We seek, among 8 crystals of space group R3m, a crystal with a density of 3.330 g/cm³. A deviation of 0.090 g/cm³ is accepted. Each candidate is calculated separately with PET-MAD-S 1.6, using UPET. We already know the mean atomic mass of all candidates. It is listed below.

| candidate | mean atomic mass (u) |
|---|---|
| Al3Ga4P7 | 41.2 |
| LiPTe2 | 73.3 |
| GaInBiAs | 117.1 |
| CsGeI3 | 117.2 |
| In7AsP6 | 76.0 |
| PdPtTe2 | 139.2 |
| MgPbS2 | 73.9 |
| CuAgBr2 | 82.8 |

The choice is guided by a trend. For crystals of space group R3m, those with a higher mean atomic mass mostly show a higher density. First, CuAgBr2 is calculated. Its density is 5.307 g/cm³. The value is too high. A lower mean atomic mass is called for, so Al3Ga4P7 comes next (41.2 u). The result is 3.361 g/cm³. The result matches the target of 3.330 g/cm³. This crystal is the one sought.